Using MACE-MPA-0 in MACE, runs at several settings of the strain along [0001] under uniaxial stress are made until the volume per atom of Si2GeSn (P3m1) lies within 0.008 Å³ of 24.834 Å³. Calculations are available only at 0, +0.5, +1 and +1.5 %.

A first calculation at 0 % gives 24.669 Å³. Given that stretching a crystal usually gives it more volume and that the present value is too low, the next run uses +0.5 %. Its result is 24.724 Å³. A straight line through the two latest runs meets the target at roughly +1.50 %. The next run is therefore at +1.5 %, the nearest available setting, giving 24.837 Å³. This meets the target of 24.834 Å³ within the tolerance, and no further runs are needed.